To find a crystal among 13 crystals that contain germanium with a minimum direct gap of 3.4 eV to within 0.1 eV, sequential PBE calculations were carried out in FLEUR. The crystal structures had been relaxed with PBEsol before these calculations. For all candidates, the mean atomic mass was available beforehand and is listed below.

```
candidate            structure  mean atomic mass (u)
CsGeCl3       cubic perovskite                  62.4
TiGe2SnO6               P4/mmm                  40.8
Ge3TeSeS                  P3m1                  76.1
CaLi2GeO4                I-42m                  23.8
CsTlGe2Cl6              P4/mmm                  69.5
Si3Ge                    P-4m2                  39.2
Ge4TeSeS2                   Cm                  70.2
SiGe3                      R3m                  61.5
Cs2Ge2Br3Cl3                Cm                  75.7
RbGeI3        cubic perovskite                 107.8
Mg2GeSnO6                   R3                  33.6
GeS2                     I-42d                  45.6
SrAlGeH                   P3m1                  47.1
```

Earlier results for crystals that contain germanium showed that those with a higher mean atomic mass mostly had a smaller minimum direct gap. This trend guided the choice of candidates.

1. For CsGeCl3, calculated first, the minimum direct gap came out as 0.7 eV.
2. This result was too low, so a crystal with a lower mean atomic mass was taken next: Mg2GeSnO6, with 33.6 u, gave 3.4 eV.

The result met the target of 3.4 eV within the tolerance, and this crystal was taken as the one sought.